# Finding a target band gap among crystals that contain tellurium

Among 9 crystals that contain tellurium, which one comes to a band gap of 2.89 eV, within 0.08 eV? To find out, HSE06 calculations are run in the unnamed code, one crystal at a time. Below, the candidates are listed with their known mean atomic masses.

```
candidate,structure,mean atomic mass (u)
PdTe,NiAs type,117
SnPbTe2,P4/mmm,145
ZnTe,zinc blende,96
ZnTe,wurtzite,96
TeO3,Pnma,44
Sc2GeTe4,I-4m2,96
Pb2TeSe,C2/m,155
PbTe,rock salt,167
ZnBeTeSe,Pmm2,70
```

Among crystals that contain tellurium, a higher mean atomic mass has mostly gone with a smaller band gap in earlier results. The search uses this to pick candidates. Candidate 1 is SnPbTe2. The calculation gives 0.33 eV. Below the target. Next is TeO3, with a mean atomic mass of 44 u, which is lower. The calculation gives 2.93 eV. This crystal is the one that was looked for, so the search stops here.